Step by step: reaching a chosen density in W4Te3Se5 (Cm) by changing the biaxial strain in the (100) plane

Here we search for the biaxial strain in the (100) plane that gives W4Te3Se5 (Cm) a density of 10.376 g/cm³, with a tolerance of 0.020 g/cm³, by running PET-OMAD-S+D3(BJ) calculations in UPET 0.3.1. Runs are available at -0.8, 0, +0.8 and +1.6 % and at no other settings.

Starting at 0 %, the calculation returns 10.264 g/cm³.
It helps to recall that stretching a crystal usually lowers its density. With the value too low, this points us toward -0.8 %, which gives 10.382 g/cm³.
That is within the tolerance, and no further runs are needed.
Exactly 10.376 g/cm³ would come at roughly -0.759 %, as interpolation between the runs shows.